We ask at which pressure the mean nearest-neighbour distance of RbBr (rock salt) reaches 3.26 Å, within 0.01 Å, and answer this with PBEsol calculations in Quantum ESPRESSO. No settings other than 0, 1.5, 3 and 4.5 GPa were considered in the runs.

The search opens with a run at 0 GPa, which gives 3.42 Å. The current value is too high, and the physics offers a clear guide here: pressure usually brings the atoms closer together. Following this, the search turns to 1.5 GPa, where the value is 3.32 Å. The last two runs, joined by a straight line, point to roughly 2.4 GPa. At 3 GPa, the closest setting available, the value is 3.26 Å. This meets the target of 3.26 Å within the tolerance, which concludes the search after three runs.